### Matching a target electron affinity within a set of films with (11-20) faces

The goal is an electron affinity of 3.322 eV, within 0.090 eV, among 10 films with (11-20) faces. The candidates are calculated one by one with HSEsol in VASP. Before these calculations, all structures were relaxed with PBEsol.

Below is the band gap of every candidate as obtained in earlier calculations.

```
candidate            crystal structure                    film  band gap (eV)
Al2CS(11-20)                       R3m                   6.9 Å           1.88
Al2SbP(11-20)                     P3m1                   6.1 Å           1.08
Ba2SO(11-20)                      R-3m                   4.1 Å           3.14
Ge(11-20)                     P6_3/mmc         4.0 Å, H-capped           3.45
GaCuO2(11-20)                 P6_3/mmc                   4.5 Å           2.00
GeTe(11-20)                        R3m                  22.9 Å           0.69
CdHgTeSe(11-20)                    R3m                   4.5 Å           2.34
Cd3Hg2Ge5N10(11-20)                  –  8 Å, Hg at the surface           0.92
MgZn2S3(11-20)                     R3m                   3.8 Å           4.36
Ga3SbAsP(11-20)                   P3m1                   6.1 Å           0.73
```

Since earlier results for films with (11-20) faces show that those with a larger band gap mostly have a smaller electron affinity, we let the band gap guide which candidate comes next.

The search begins with Ba2SO(11-20), at 1.340 eV.

Below target. A candidate with a smaller band gap is taken: Cd3Hg2Ge5N10(11-20), band gap = 0.92 eV, giving 5.101 eV.

Drawing a straight line through the two latest results suggests a band gap of roughly 1.97 eV. The closest remaining crystal is GaCuO2(11-20), at 2.00 eV, which yields 3.639 eV.

A straight line through the last two results puts the target at a band gap of about 2.23 eV. Of the remaining candidates, CdHgTeSe(11-20) comes nearest with 2.34 eV, and it gives 3.514 eV.

The search ends here without a match. Going by the results so far and the rule that guided the search, the crystal we are after should have a band gap between 2.34 eV and 3.14 eV, but none of the candidates we have not yet tried falls in that range. The closest result came from CdHgTeSe(11-20), at 3.514 eV.